The task: find, among 9 crystals of two elements, one with a density of 9.17 g/cm³, to within 0.40 g/cm³. Each candidate is calculated separately with LDA in VASP. We already have the mean atomic mass for all candidates. They are listed here.

```
candidate         mean atomic mass (u)
Nb3Au (Pm-3n)                    118.9
W2C (P-31m)                      126.6
CdSe (P3_221)                     95.7
TiAl (R-3m)                       37.4
ZrN (rock salt)                   52.6
Pt3Si2 (P-3m1)                   128.3
Ti3N2 (R-3m)                      34.3
IrMo2 (fluorite)                 128.0
TiO2 (P6_222)                     26.6
```

We use a trend from earlier results. In crystals of two elements, the density is mostly higher when the mean atomic mass is higher.

1. For IrMo2, the first candidate, the density is 12.17 g/cm³.
2. The result is above the target. Next: a crystal with a lower mean atomic mass, namely CdSe (95.7 u). Result: 6.77 g/cm³.
3. A straight line through the last two results reaches the target at a mean atomic mass near 110.1 u. The closest candidate still left is Nb3Au (118.9 u), which gives 11.48 g/cm³.

The search ends here without a match. The results so far and the search rule place the wanted mean atomic mass between 95.7 u and 118.9 u. No untried candidate falls in that range. The closest result is that of Nb3Au, at 11.48 g/cm³.